Target effective hole mass in crystals of three elements

We calculate the effective hole mass of 11 crystals of three elements one after the other with PBE+D3(BJ) in VASP, until a value lies within 0.03 mₑ of 1.00 mₑ. Earlier calculations already provide the band gap for each candidate. These values are:

```
candidate        band gap (eV)
Hf3Se2S4 (P3m1)           0.49
CdHgBr4 (P-4m2)           1.70
W4TeS7 (Cm)               0.91
Sb8Se5S7 (Pm)             0.88
LuYCl6 (C2)               4.66
CdHgBr4 (C2/m)            1.78
MgIn2Se4 (R-3m)           0.41
WMoSe4 (P-3m1)            0.76
HfNCl (R-3m)              2.18
Hf4TiS10 (C2/m)           0.40
TaSbC2 (R3m)              0.73
```

The search draws on a trend seen earlier for crystals of three elements: a larger band gap mostly comes with a larger effective hole mass.

1. First, W4TeS7 is calculated. Its effective hole mass is 0.76 mₑ.
2. To bring the value up, CdHgBr4 (P-4m2) is chosen for its larger band gap of 1.70 eV. It yields 0.76 mₑ.
3. Too low. Next is HfNCl, whose band gap is larger at 2.18 eV. Result: 1.00 mₑ.

This value matches the target of 1.00 mₑ within the tolerance, so the search ends with this crystal.